This search looks for a maximum lasting d-shell moment of 2.886 μB, within 0.100 μB, among 12 crystals of three elements. Each candidate is calculated in turn, using PBEsol+DMFT in w2dynamics. Before these calculations, all structures had been relaxed with HSE06. The calculations assume a paramagnet at 600 K.

Earlier calculations provide the maximum instantaneous d-shell moment for all candidates, as listed here.

| candidate | max. instantaneous moment of a d shell (μB) |
|---|---|
| MgNiO3 (R-3) | 1.174 |
| LiNbSe3 (R3c) | 1.680 |
| Lu2NiO4 (I4/mmm) | 1.858 |
| Au2MoO4 (spinel) | 1.574 |
| LiVO3 (R-3) | 1.458 |
| MnWO4 (P2/c) | 4.835 |
| LiNbO3 (R3c) | 1.360 |
| Zr3TiO8 (I-42m) | 1.185 |
| Ag2MoO4 (spinel) | 1.568 |
| V2CuO6 (P-1) | 0.933 |
| Co2As2O7 (C2/m) | 2.936 |
| MnZnF6 (Fm-3m) | 3.119 |

Earlier results for crystals of three elements show that those with a larger maximum instantaneous d-shell moment mostly have a larger maximum lasting d-shell moment. This guides the choice.

The first candidate is LiNbO3. Its maximum lasting d-shell moment comes out as 0.000 μB.

Too low. We pick a candidate with a larger maximum instantaneous d-shell moment, MnZnF6 (3.119 μB). The result is 2.969 μB.

The search is complete. This is the crystal it was looking for.